**Which of the crystals that contain lead comes closest to the wanted maximum zone-centre phonon frequency without LO shift**

We want to find, among 11 crystals that contain lead, one whose maximum zone-centre phonon frequency without LO shift is 366 cm⁻¹ to within 10 cm⁻¹. Each candidate is calculated in turn with PET-OMAD-S in UPET 0.3.1. The following table lists the mean atomic mass of all candidates, which is already available.

```
candidate,structure,mean atomic mass (u)
CdSnPbSe3,P3m1,113
SiGe2Pb,Pmn2_1,95
CaPbS2,R-3m,78
MoPb2,P6_222,170
GePb2C,R3m,125
MoPbH2O6,R-3,40
KPb3,R-3m,165
ZnCu2PbS4,I-42m,66
Pb2Se3S,Fmm2,114
Ru4Si3Pb,R3,87
CdPbS2,R3m,96
```

Among crystals that contain lead, a higher mean atomic mass has mostly gone together with a lower maximum zone-centre phonon frequency without LO shift in earlier results. We use this to choose the next candidate.

For Ru4Si3Pb, the first candidate, the calculation yields 402 cm⁻¹.

The target lies below this value. The next crystal should have a higher mean atomic mass, and SiGe2Pb, at 95 u, is chosen. Its result is 365 cm⁻¹.

This crystal therefore fulfils the search, which ends after two runs.